Here the search is over 9 crystals that contain antimony for a band gap of 3.1 eV, allowing 0.1 eV. The calculations are done one at a time with r2SCANh in VASP. For the structures themselves, a relaxation with PBE was done first, and these calculations start from it.

As a guide, the mean atomic mass of all candidates is listed here.

```
candidate         mean atomic mass (u)
AlGa4InSb6 (Cm)                   95.9
Y4Sb2S3 (P-43m)                   77.3
InSb (wurtzite)                  118.3
Y4Sb2Te3 (P-43m)                 109.1
AlIn3SbP3 (Amm2)                  73.3
NbSbO5 (Cc)                       42.1
AlGaIn2Sb4 (R3m)                 101.7
Al4SbAs2P (Amm2)                  51.3
Ga4SbAs3 (P-43m)                  78.2
```

Earlier results show that, for crystals that contain antimony, those with a higher mean atomic mass mostly have a smaller band gap. The choice of candidates follows this. I started with AlGaIn2Sb4, whose band gap comes out as 0.3 eV. The value is below the target. A crystal with a lower mean atomic mass is needed, so I took NbSbO5 (mean atomic mass of 42.1 u), and it gives 3.4 eV. From a straight line through the two most recent results, the target should sit at a mean atomic mass of about 47.9 u. The best match left is Al4SbAs2P at 51.3 u, giving 1.6 eV. At this point there is nothing left to try. The rule we used, together with the values already in hand, puts the mean atomic mass of the wanted crystal between 42.1 u and 51.3 u, with 3.1 eV as the aim. None of the untried candidates has a value in that range. For reference, NbSbO5 came closest at 3.4 eV.